## Search over strain along [0001] under uniaxial stress for a target band gap of ScInN2 (R-3m)

The aim is a band gap of 3.33 eV for ScInN2 (R-3m), within 0.01 eV, and the strain along [0001] under uniaxial stress needed for it is determined by calculation (GLLB-SC, GPAW). The structures used here had been relaxed beforehand with PBE. Only the settings -0.75, 0, +0.75 and +1.5 % are available for the runs.

A first run was made at 0 %, giving 3.24 eV.

As the value is too low and the direction could not yet be judged, a second run was carried out at +1.5 %. A value of 3.06 eV was obtained.

According to a straight line through the last two points, the target lies at about −0.75 %. A run at the nearest setting, −0.75 %, yielded 3.33 eV.

The value is accepted, since it falls within the tolerance of the target. The search ends after three runs.